## Tuning the Fermi velocity of Mo2C (CdI2 type) by biaxial strain in the (10-10) plane

The biaxial strain in the (10-10) plane is sought at which the Fermi velocity of Mo2C (CdI2 type) comes to 6.59 ×10⁵ m/s, to within 0.02 ×10⁵ m/s. Runs use r2SCAN with the unnamed code. The entries for this crystal cover -1.5, -0.75, 0, +0.75 and +1.5 % and no other settings.

The first run, at 0 %, gives 6.51 ×10⁵ m/s. Below target, direction unknown: a run at -1.5 % gives 6.67 ×10⁵ m/s. The last two results, joined by a straight line, point to about -0.75 %. At -0.75 %, the nearest setting, the result is 6.60 ×10⁵ m/s. The result meets the target of 6.59 ×10⁵ m/s within the tolerance. The search is complete.